## Finding a crystal with a given density among crystals of space group P6_3/mmc

We search 13 crystals of space group P6_3/mmc for one with a density of 2.35 g/cm³, within 0.30 g/cm³, computing candidates one by one with LDA in Quantum ESPRESSO. For guidance, the known mean atomic mass of every candidate is listed here.

| candidate | mean atomic mass (u) |
|---|---|
| WTe2 | 146.35 |
| Cs2Te | 131.14 |
| CuSe | 71.26 |
| WO2 | 71.95 |
| TiClF | 34.10 |
| WSe2 | 113.93 |
| MoP | 63.46 |
| WS2 | 82.65 |
| CsK2 | 70.37 |
| Li2CuSb | 49.80 |
| CsLiO | 51.95 |
| GeS2 | 45.58 |
| BN | 12.41 |

Guiding the search is a trend seen earlier in crystals of space group P6_3/mmc, whose members with a higher mean atomic mass mostly show a higher density.

1. For Li2CuSb, the first candidate, the result is 4.93 g/cm³.
2. Too high. Moving to a lower mean atomic mass, we try BN (12.41 u) and get 2.36 g/cm³.

Here the search ends, since this is the crystal that was looked for.